Required biaxial strain in the (001) plane for a given band gap of CdGeP2 (I-42d)

I need the biaxial strain in the (001) plane at which CdGeP2 (I-42d) has a band gap of 1.614 eV, with a tolerance of 0.030 eV. To find it I ran M06-SX calculations in VASP at several settings. I did not relax the structures in this step. They had been relaxed with HSE06 beforehand. For this check, calculations are possible at 0, +1.5, +3 and +4.5 % only, and I cannot add intermediate settings.

Starting point: 0 %, with a result of 1.832 eV.

The first run was at the end of the setting range, and its value was too high. With only one direction left, I moved to +1.5 %, which gave 1.691 eV.

From the last two runs, a linear estimate points to about +2.3 %, so I chose +3 % as the nearest available setting. It gives 1.550 eV.

I have to report that none of the settings fits. +1.5 % and +3 % are neighbours and bracket 1.614 eV, but both are outside tolerance. Of the two, +3 % is closer at 1.550 eV. A linear estimate between them gives about +2.3 %.